At which biaxial strain in the (001) plane does the density of AlIn2Sb2N (I-4m2) reach 5.408 g/cm³, within 0.007 g/cm³? We answer this with LAK calculations in VASP. The setting must come from the list -3, -2, -1 and 0 %, as these are the only values at which a run is possible.

We start the search at 0 %, which gives 5.272 g/cm³.

The value so far is too low. Since stretching a crystal usually lowers its density, the next run moves to −2 %, which gives 5.359 g/cm³.

Drawing a straight line through the last two results, we expect the target at about −3.1 %. The nearest setting we can use is −3 %, which yields 5.406 g/cm³.

This lies within the tolerance, and the search ends after three runs.